For HfTi2CN2 (Imm2), the question was at which strain along [100] under uniaxial stress its transverse strain would equal -0.112 %, to within 0.020 %. Runs with PBEsol in SIESTA were made to answer it. The calculations were restricted to the settings -1, -0.5, +0.5 and +1 %, and no other values were accessible.

A first run was made at +1 % and gave -0.212 %. The value so far was too low. Since a crystal that is stretched in one direction usually shrinks across it, the next run used +0.5 %, which gave -0.108 %.

This was within the tolerance, and the search ended there. According to an interpolation between the runs, exactly -0.112 % corresponded to about +0.519 %.